We search for the share of Bi replaced by Sb that sets the lattice parameter c of AlBiO3 (R3c) to 13.395 Å within 0.004 Å. Each run uses PET-MAD-S 1.6 in UPET. Calculations are available only at 0, 7.14, 12.5 and 25 %.

We start at 0 %. This gives 13.311 Å.

Starting from the end of the range gives a value that falls short of the target. All remaining settings lie on one side. The next choice is 7.14 %, giving 13.340 Å.

A linear estimate from the last two runs points to about 20.7 %. We run the closest available setting, 25 %. This yields 13.397 Å.

This agrees with the target within the tolerance, and the search ends.